We want to know at which pressure the lattice parameter a of La2YTaO7 (Cmmm) comes to 7.41 Å, give or take 0.01 Å. The calculations were done with SCAN in VASP. I should say that runs are possible at 0, 2.5, 5, 7.5 and 10 GPa and at nothing in between.

The first run was at 0 GPa, with a result of 7.48 Å. Up to now the value is too high. It is known that pressure usually shortens the lattice parameters. Following that, the search moves on to 5 GPa, where the result is 7.34 Å. Going by a straight line through the last two points, the target should be reached near 2.5 GPa. The nearest available setting, 2.5 GPa, gave 7.41 Å. That meets the target within the tolerance, so there was no need to go further. In all, the search used three runs.